### Finding the biaxial strain in the (10-10) plane at which Ru (hcp) reaches a chosen mean nearest-neighbour distance

For Ru (hcp), the question is what biaxial strain in the (10-10) plane gives a mean nearest-neighbour distance of 2.6436 Å, within 0.0030 Å. Runs at different settings were calculated in VASP with r2SCAN. Only a fixed set of settings is available for the runs, namely -1.5, -0.75, 0, +0.75 and +1.5 %.

The value at -0.75 %, the first setting tried, is 2.6281 Å.

Because stretching a crystal usually moves its atoms apart, and the value at this point is too low, it makes sense to move to +0.75 %. This run gave 2.6549 Å.

Following a straight line through the last two points, the target should be reached at about +0.12 %. At 0 %, the closest setting available, the result is 2.6439 Å.

This is within the tolerance of the target, so the search ends here.